Search over pressure for a wanted mean nearest-neighbour distance of HfTi3Si4 (Pmmm)

For HfTi3Si4 (Pmmm), the pressure was sought at which the mean nearest-neighbour distance equals 2.6132 Å, within 0.0020 Å. The answer was obtained from LDA calculations in SIESTA 5.4.2. The settings at which runs are possible are limited to 0, 2.5, 5 and 7.5 GPa.

First, a run at 0 GPa was made, giving 2.6348 Å. Because the result so far was too high and pressure usually brings the atoms closer together, 2.5 GPa was chosen next. It gave 2.6258 Å. A linear estimate from the last two runs puts the target at about 6.0 GPa, so the nearest setting available, 5 GPa, was used next. It gave 2.6167 Å. The last step went the right way but not far enough, so 7.5 GPa, further on, was run next. It gave 2.6082 Å. Neither 5 GPa nor 7.5 GPa gives a result within the tolerance, although the target of 2.6132 Å lies between their results and no available setting lies between them. The closest value, 2.6167 Å, was obtained with 5 GPa. The target would be reached at about 6.0 GPa on a straight line between the two.